Calculations with r2SCAN in VASP were used to determine the biaxial strain in the (100) plane at which the mean nearest-neighbour distance of Cd4HgTe3Se2 (Imm2) reaches 2.7460 Å, within 0.0010 Å. No settings other than -1, -0.5, 0, +0.5 and +1 % were considered in the calculations.

First, a run at 0 % is performed, giving 2.7568 Å. The next run used −0.5 %, which gave 2.7516 Å. This setting was chosen on the side indicated by physics, since stretching a crystal usually moves its atoms apart and the preceding value was too high.

The target is estimated at about −1.04 % by a straight line through the two latest runs. The nearest setting that can be used is −1 %, and it gives 2.7466 Å. The target 2.7460 Å is thereby reached within the tolerance, and no further runs were made.

A complete record of the runs, arranged in the order in which they were made, is given in the table below.

| strain (%) | mean nearest-neighbour distance (Å) |
|---|---|
| 0 | 2.7568 |
| −0.5 | 2.7516 |
| −1 | 2.7466 |